## Finding the right shear strain between [001] and [110] for a chosen band gap in BaTiO3 (cubic perovskite)

The goal is a band gap of 1.71 eV for BaTiO3 (cubic perovskite), give or take 0.01 eV. The question is what shear strain between [001] and [110] gets there. We use PBEsol calculations in FLEUR to find out. A separate method, PBE, was used earlier to relax the crystal structures. Runs were possible at a fixed set of settings only. These were 0, +1.12, +2.25 and +3.38 %.

We start at 0 %. The result is 1.74 eV. With +1.12 %, the value is 1.71 eV. This setting comes next because the first run, at one end of the range, gave a value that was too high. Only one side was left to try. The value is within the tolerance. No further runs are needed.